Here the target is a lattice parameter b of 12.473 Å for AlB3N4 (Imm2), within 0.100 Å, and the quantity we vary is the pressure. Calculations are done with PET-MAD-S 1.6+D3(BJ) in UPET. Keep in mind that calculations are available only at 0, 1.5, 3 and 4.5 GPa, so the answer has to be one of these settings.

The first run, at 0 GPa, gives 12.729 Å. So far the result is too high. Recall that pressure usually shortens the lattice parameters. Following that, we try 1.5 GPa next and obtain 12.162 Å. The search ends without a match. The neighbouring settings 0 GPa and 1.5 GPa give results on either side of 12.473 Å, and both fall outside the tolerance. Of the two, 0 GPa comes closest, at 12.729 Å. Interpolating linearly between them puts the target at about 0.7 GPa.